# Share of Nb replaced by Ta needed for a chosen transverse speed of sound in NbN (I4_1md)

The question is which share of Nb replaced by Ta gives NbN (I4_1md) a transverse speed of sound of 3.6 km/s, within 0.1 km/s. It was answered by calculations with SevenNet-0 in SevenNet. Calculations are available only at the following settings: 0, 25, 50, 75 and 100 %.

The search begins at 25 %, which gives 3.9 km/s. The value is above the target. With only one point the direction is not yet known, so we tried 50 % next and got 3.6 km/s. That meets the target within the tolerance, which ends the search after two runs.